Tuning the electron affinity of MgHgTeSe (R3m) by thickness of a film with (11-20) faces

I ask at which thickness of a film with (11-20) faces the electron affinity of MgHgTeSe (R3m) reaches 4.11 eV, within 0.01 eV, and answer it with PBE calculations in VASP 6.6.1. The available settings are limited to 6.7, 9, 11.2 and 13.5 Å. No other settings can be run.

I start at 11.2 Å and obtain 4.19 eV. That is too high, and one run does not show which way to go, so I make a second run at 13.5 Å. It gives 4.27 eV. I reverse direction and try 9 Å, as the last step went the wrong way. It yields 4.10 eV. With this value inside the tolerance, the search is complete after three runs.